This search runs through 10 crystals that contain fluorine one by one. It stops at a minimum direct gap of 6.704 eV, within 0.200 eV. All calculations use optB88-vdW in CP2K 2026.2.

The volume per atom of every candidate is known from earlier calculations. It is listed below.

| candidate | structure | volume per atom (Å³) |
|---|---|---|
| NaHF2 | R-3m | 12.15 |
| Li2ClF | P3m1 | 15.36 |
| K2NaRhF6 | Fm-3m | 14.61 |
| HgF2 | fluorite | 14.86 |
| ZrF4 | Ccce | 12.09 |
| NbSbF8 | Cmmm | 14.40 |
| MgF2 | rutile | 11.39 |
| YAgI2F2 | R3m | 27.28 |
| Ca2SnPbF8 | P4mm | 16.01 |
| LiYI2F2 | R3m | 25.94 |

Earlier results cover crystals that contain fluorine. In these, the minimum direct gap is mostly smaller where the volume per atom is larger. The search uses this as a guide. The first candidate is Ca2SnPbF8. Its minimum direct gap comes out at 3.668 eV. That is too low. The next candidate has a smaller volume per atom: ZrF4, at 12.09 Å³. It gives 5.408 eV. The value lies below the target. A candidate with a smaller volume per atom is needed. MgF2, at 11.39 Å³, gives 6.706 eV. This is the crystal that was looked for. The search took three runs.